The question is at which biaxial strain in the (001) plane the minimum direct gap of Ga3AlAs4 (Cm) equals 1.200 eV, to within 0.010 eV. It is answered by GLLB-SC calculations carried out in GPAW. Atomic positions and cell parameters were taken from a preceding PBEsol relaxation. Runs are available only at the following settings: -1, -0.5, 0, +0.5 and +1 %.

Starting at −1 %, the result is 1.412 eV. The initial run, at the outermost available setting, gave a value that is too high. One side of the range is left. −0.5 % is tried next and yields 1.408 eV. The target has not yet been reached in the direction of the last step, so the setting is moved further, to +0.5 %. Result: 1.298 eV. From a linear estimate the target lies at about +1.39 %. At +1 %, the nearest available setting, the value is 1.200 eV. This value lies within the tolerance around the target of 1.200 eV, so the search stops here.